**Finding a target lattice parameter a among crystals of space group Fm-3m that contain oxygen**

This memo tracks a search through 12 crystals of space group Fm-3m that contain oxygen for a lattice parameter a of 8.225 Å, within 0.030 Å. Each candidate is run separately with PET-OMat-S in UPET.

Each candidate's mean atomic mass is known beforehand and is listed here.

```
candidate  mean atomic mass (u)
Y2TiAlO6                     35
La2AlFeO6                    46
LaAl2BiO6                    50
Sr2FeBiO6                    54
La2TiVO6                     47
Ba2MgReO6                    58
Ba2MgIrO6                    59
CaRu2GeO6                    41
Sr2FeWO6                     51
Sc2MnFeO6                    30
Ba2ZnTeO6                    56
Al2SnPbO6                    48
```

Earlier work on crystals of space group Fm-3m that contain oxygen gives a useful rule of thumb: higher mean atomic mass, mostly larger lattice parameter a. That is what steers the next pick.

Starting with Ba2ZnTeO6, we get a lattice parameter a of 8.263 Å.

That is too high, so we move to a crystal with a lower mean atomic mass: Sr2FeBiO6, at 54 u. It gives 8.221 Å.

This crystal fits the requirement, which wraps up the search after two runs.